Screening of crystals that contain tin for a target minimum direct gap

Using VASP 6.6.1 and LDA, the minimum direct gap of 13 crystals that contain tin is calculated one candidate at a time until a value of 0.554 eV within 0.050 eV is found. The crystal structures had been relaxed beforehand with PBE+D3(BJ).

Values of mean atomic mass, already known, are tabulated for the candidates below.

| candidate | structure | mean atomic mass (u) |
|---|---|---|
| ZnSnO2 | Imma | 54.0 |
| MgSn3O4 | I4mm | 55.6 |
| ZrSn2S6 | C2/m | 57.9 |
| ZnSnO2 | P4mm | 54.0 |
| ZrSn3S8 | P2/m | 58.7 |
| SnS2 | CdI2 type | 60.9 |
| Zr2PtSnS8 | C2/m | 62.7 |
| PtSnS4 | P2/m | 73.7 |
| HfSn2Se2S4 | Cm | 78.0 |
| TiSn4S10 | C2/m | 56.2 |
| HfSnSe4 | C2/m | 102.2 |
| Ca2SnPbF8 | P4mm | 46.5 |
| Sn3Se2S4 | P-1 | 71.4 |

A trend is known from earlier results for crystals that contain tin: a higher mean atomic mass mostly goes with a smaller minimum direct gap. It is applied here to guide the choice. For HfSn2Se2S4, the first candidate, a minimum direct gap of 0.807 eV is obtained. As the last value lies above the target, HfSnSe4, with a higher mean atomic mass of 102.2 u, follows. It yields 0.604 eV. This result is close enough to 0.554 eV, and the crystal is taken as the one sought. In total, two runs were made.